Which of 16 crystals of space group Pm that contain sulfur has a density of 5.8 g/cm³, within 0.1 g/cm³? I calculate the density with LDA in SIESTA, one candidate at a time.

I do not need to calculate the mean atomic mass. It is known for all candidates and listed here.

\begin{tabular}{lr}
\hline
candidate & mean atomic mass (u) \\
\hline
CuGeSeS & 61.80 \\
Sn4TeSeS6 & 72.81 \\
Ti2W2Se7S & 87.36 \\
TaW3Se6S2 & 105.87 \\
Ge2Sn2Se3S & 81.46 \\
Cd2Sn2Se3S & 91.40 \\
Sn4SeS7 & 64.85 \\
NbRe3Se4S4 & 91.31 \\
HfPtSe3S & 107.09 \\
ZrSnSe2S2 & 72.00 \\
In4SeS3 & 79.30 \\
Ge3SnSe3S & 75.70 \\
Al3GaIn4Se5S3 & 68.81 \\
SnPb3S4 & 108.57 \\
TiSnSe3S & 72.59 \\
Sn2Pb2Se3S & 115.10 \\
\hline
\end{tabular}

Within crystals of space group Pm that contain sulfur, the earlier data show that a higher mean atomic mass usually means a higher density. This guides which crystal I look at next.

First I calculate Ti2W2Se7S, which gives 7.4 g/cm³. Since the value is too high, I choose a crystal with a lower mean atomic mass, namely Al3GaIn4Se5S3 at 68.81 u. Its result is 4.6 g/cm³. From the last two results, a straight line suggests a mean atomic mass near 76.76 u. I take Ge3SnSe3S, the nearest of those left at 75.70 u, and obtain 5.6 g/cm³. A straight line through the last two results puts the target at a mean atomic mass of about 77.08 u. Of the crystals left, In4SeS3 comes nearest, with 79.30 u, and it gives 5.7 g/cm³. With this crystal I have found the one with 5.8 g/cm³, after four runs in all.